This section identifies which of 11 crystals of space group P4/nmm that contain phosphorus reaches a density of states near the Fermi level of 0.38 states/eV per atom to within 0.01 states/eV per atom. Each candidate is calculated in turn with r2SCAN in VASP.

Earlier calculations give the mean nearest-neighbour distance for every candidate, as listed in the following table.

```
candidate  mean nearest-neighbour distance (Å)
MgAuP                                     2.61
NbSiP                                     2.55
MgSnP                                     2.54
SrSnP                                     2.66
ZrCuSiP                                   2.51
ThP2                                      2.87
LiFeP                                     2.33
SrAlP                                     2.51
CaFePF                                    2.25
LiSnP                                     2.47
ZrNiP2                                    2.45
```

For crystals of space group P4/nmm that contain phosphorus, earlier results indicate that the density of states near the Fermi level is mostly lower where the mean nearest-neighbour distance is larger. This trend guides the search.

As the first candidate, SrSnP has a density of states near the Fermi level of 0.26 states/eV per atom. Being below the target, the result calls for a smaller mean nearest-neighbour distance. The next candidate, ZrCuSiP at 2.51 Å, gives 0.15 states/eV per atom. The result for ZrCuSiP does not follow the expected trend and moves away from the target. The mean nearest-neighbour distance is therefore not the sole influence, and further candidates are calculated. Since the result falls short of the target, the next candidate has a smaller mean nearest-neighbour distance. This is LiFeP (2.33 Å), which gives 0.48 states/eV per atom. From the last two results, a linear estimate suggests a mean nearest-neighbour distance of about 2.38 Å. Among the remaining crystals, ZrNiP2 (2.45 Å) is closest, and its value is 0.39 states/eV per atom. It is the crystal that was looked for, and the search ends here.